**A search for a given effective hole mass among crystals of four elements**

Which of 9 crystals of four elements has an effective hole mass of 0.45 mₑ, within 0.04 mₑ? The effective hole mass is calculated with LDA in GPAW, one candidate at a time.

For each candidate, the band gap was obtained in earlier calculations. The values are collected here.

| candidate | structure | band gap (eV) |
|---|---|---|
| Al2InSbP2 | I-4m2 | 0.922 |
| MgBeHgS3 | P3m1 | 1.280 |
| Cs4WSO6 | P3 | 2.198 |
| Rb2LiBiCl6 | P4/mmm | 1.296 |
| Al2InP2N | I-4m2 | 0.335 |
| CaMgCdSb2 | P3m1 | 0.555 |
| LuNbSi2O8 | I-4m2 | 2.946 |
| NbAlPb2O6 | Pmm2 | 1.230 |
| Ga3InSeS3 | P3m1 | 1.072 |

For crystals of four elements, the band gap and the effective hole mass mostly rise together in earlier results, with a larger band gap going with a larger effective hole mass. The choice below follows this.

As a first candidate, Ga3InSeS3 gives 0.30 mₑ.

With the value below the target, NbAlPb2O6 is chosen for its larger band gap of 1.230 eV. It yields 0.44 mₑ.

Here the search ends, since this is the crystal we wanted.